Matching a prescribed phonon-limited resistivity at 300 K within crystals that contain palladium

This section identifies which of 14 crystals that contain palladium has a phonon-limited resistivity at 300 K of 24.2 μΩ cm, within 0.7 μΩ cm. The phonon-limited resistivity at 300 K is calculated for one candidate at a time with PBEsol in the unnamed plane-wave code.

Each candidate's Drude plasma energy has been determined in earlier calculations. The values are as follows.

```
candidate,structure,Drude plasma energy (eV)
InAuPdSb,P3m1,5.93
SrPd2,cubic Laves,2.99
NiPdGe,P4/nmm,3.34
Ti2Pd,I4/mmm,4.52
In3NiPd,P3m1,5.34
AgPd,Pmmn,5.24
InAuPd2,P-3m1,5.94
In4NiPd,P4/mmm,7.31
InAu2Pd,P4/mmm,6.52
LiPd,CsCl type,7.16
PdTeSe,P3m1,5.32
Li2PdH2,I4/mmm,3.39
Ag3Pd,Cu3Au type,7.30
AgPd3,I4/mmm,4.99
```

For crystals that contain palladium, previous results show a lower phonon-limited resistivity at 300 K in most cases where the Drude plasma energy is higher. This relation directs the search.

Li2PdH2 is taken first and gives 10.8 μΩ cm. A result below the target calls for a crystal with a lower Drude plasma energy. The next candidate, SrPd2 (2.99 eV), gives 23.9 μΩ cm. The result matches the target of 24.2 μΩ cm within the tolerance, so this is the crystal that was looked for.